A crystal with a set electron affinity, sought among films that contain lead

Among 9 films that contain lead, one with an electron affinity of 7.7 eV, within 0.1 eV, is to be found. Candidates are calculated one at a time with HSE06 in VASP. Relaxation of the structures was done earlier, with r2SCAN, a different method. Values of band gap from earlier calculations are given for each candidate in the table below.

<table>
<tr><th>candidate</th><th>crystal structure</th><th>film</th><th>band gap (eV)</th></tr>
<tr><td>CdPb4Te4S(11-20)</td><td>R3m</td><td>4.4 Å</td><td>1.9</td></tr>
<tr><td>CdPb4Te5(110)</td><td>I4/m</td><td>14.2 Å</td><td>1.2</td></tr>
<tr><td>SnPb2Se3(11-20)</td><td>P-3m1</td><td>8.6 Å</td><td>1.3</td></tr>
<tr><td>CdPbTeSe(11-20)</td><td>R3m</td><td>6.4 Å</td><td>2.3</td></tr>
<tr><td>SnPbTeSe(100)</td><td>P4/nmm</td><td>4.4 Å</td><td>1.6</td></tr>
<tr><td>Pb3TeSe2(010)</td><td>C2/c</td><td>19.8 Å</td><td>0.8</td></tr>
<tr><td>PbHBrO(100)</td><td>Pnma</td><td>10.9 Å</td><td>3.8</td></tr>
<tr><td>PbSe(001)</td><td>rock salt</td><td>6.2 Å</td><td>1.9</td></tr>
<tr><td>PbO2(110)</td><td>rutile</td><td>14.1 Å</td><td>0.7</td></tr>
</table>

Previous results for films that contain lead indicate that a larger band gap mostly comes with a smaller electron affinity. Candidates were chosen with this in mind.

A first calculation, for SnPbTeSe(100), gives 3.3 eV.

Since the last value falls short of the target, a candidate with a smaller band gap is chosen. Pb3TeSe2(010) (0.8 eV) gives 4.1 eV.

The value lies below the target. A smaller band gap is therefore sought, and PbO2(110), at 0.7 eV, gives 7.8 eV.

This crystal matches the target, so the search is stopped. Total: three runs.